# Target density of In2Ag9Au (Cmmm): scan over pressure

This search looked for the pressure at which In2Ag9Au (Cmmm) had a density of 11.6 g/cm³, within 0.1 g/cm³. All runs used PET-OMat-S in UPET. Runs could be carried out only at 0, 3, 6 and 12 GPa.

Starting at 0 GPa, the calculation returned 10.4 g/cm³.

So far the value had been too low. It is established that pressure raises the density, so 6 GPa was chosen for the next run, and it gave 11.1 g/cm³.

A straight line through the last two runs reached the target at about 10.3 GPa. The nearest available setting was 12 GPa, which gave 11.6 g/cm³.

This was within the tolerance, and the search ended there.